**Formation energy across crystals of space group Imm2: a targeted search**

The question is which of 13 crystals of space group Imm2 reaches a formation energy of -1.8074 eV/atom to within 0.1000 eV/atom. Candidates are calculated one after another with revTPSS in VASP 6.6.1.

The volume per atom of each candidate is known from earlier calculations and is listed below.

<table>
<tr><th>candidate</th><th>volume per atom (Å³)</th></tr>
<tr><td>LaScAl2O6</td><td>10.34</td></tr>
<tr><td>Al3In2As3P2</td><td>23.99</td></tr>
<tr><td>Hf2SiGeO8</td><td>10.70</td></tr>
<tr><td>AlIn2SbAs2</td><td>28.63</td></tr>
<tr><td>Ti3VSi4Ge4</td><td>14.44</td></tr>
<tr><td>Al3Ga2As3P2</td><td>21.91</td></tr>
<tr><td>Hg3TeSeS</td><td>30.60</td></tr>
<tr><td>Zn2Hg2PbS5</td><td>24.39</td></tr>
<tr><td>MgZn2Hg2S5</td><td>22.73</td></tr>
<tr><td>YAlGaN3</td><td>11.03</td></tr>
<tr><td>W2SiGeO8</td><td>10.05</td></tr>
<tr><td>Zn3TeSeS</td><td>22.92</td></tr>
<tr><td>Cd3TeSeS</td><td>29.82</td></tr>
</table>

Earlier results for crystals of space group Imm2 show that those with a larger volume per atom mostly have a higher formation energy. This guides the choice of candidates.

First to be calculated is Hg3TeSeS, with -0.0962 eV/atom.

Above target. Next: Ti3VSi4Ge4, smaller volume per atom (14.44 Å³). Result: -0.4362 eV/atom.

This is too high, so a crystal with a smaller volume per atom is taken next: W2SiGeO8, with 10.05 Å³. It gives -1.8277 eV/atom.

This crystal meets the target of -1.8074 eV/atom, which concludes the search after three runs.